## Finding the pressure that gives ScGaIn2N4 (P3m1) a chosen density

At which pressure does the density of ScGaIn2N4 (P3m1) reach 6.20 g/cm³, within 0.02 g/cm³? This section answers the question with PET-OMAD-S+D3(BJ) calculations in UPET. Keep in mind that the settings are fixed in advance. Only 0, 2.5, 5, 7.5 and 10 GPa can be used.

As a starting point, we take 0 GPa. The result is 6.00 g/cm³.

To correct a value that is too low, we use the fact that pressure raises the density. This leads to 2.5 GPa, and the run gives 6.09 g/cm³.

A linear estimate from the last two runs puts the target near 5.6 GPa. The nearest setting we can use is 5 GPa. It gives 6.19 g/cm³.

At 5 GPa, with 6.19 g/cm³, the 6.20 g/cm³ target is met after three runs.